**Picking one of the crystals that contain iron by its density of states near the Fermi level**

Among 15 crystals that contain iron, we look for a density of states near the Fermi level of 0.814 states/eV per atom. Anything within 0.040 states/eV per atom will do. The density of states near the Fermi level comes from PBEsol calculations in VASP, done for one candidate after another.

Before we start, here is the mean nearest-neighbour distance of each candidate, taken from earlier calculations.

| candidate | structure | mean nearest-neighbour distance (Å) |
|---|---|---|
| FeNi3 | R-3m | 2.46 |
| Zr2FePd3 | R-3m | 2.68 |
| Al2FeB6 | C2/m | 1.91 |
| Fe2NiRu | P4/mmm | 2.44 |
| ScNbFe2Mo2 | Imm2 | 2.60 |
| HfFeIr6 | Fm-3m | 2.73 |
| FeCo3Pt4 | P-4m2 | 2.57 |
| Sr2HfFeO6 | P4/mmm | 2.08 |
| LaScFe2O6 | R32 | 1.98 |
| FeCoB | Fmmm | 2.11 |
| Fe4Te3S | Pmm2 | 2.34 |
| Fe2Ni | cubic Laves | 2.41 |
| FeNiTe2 | P-3m1 | 2.58 |
| FeCo3B4 | Cm | 1.96 |
| FeCoAu | Pmm2 | 2.50 |

Among crystals that contain iron, a larger mean nearest-neighbour distance mostly goes with a higher density of states near the Fermi level. This guides our choice.

First up: FeNi3. We get a density of states near the Fermi level of 1.213 states/eV per atom. Too high, so the next pick has a smaller mean nearest-neighbour distance. That is FeCoB, at 2.11 Å, and it comes out at 0.825 states/eV per atom. That is our crystal. In total we made two runs.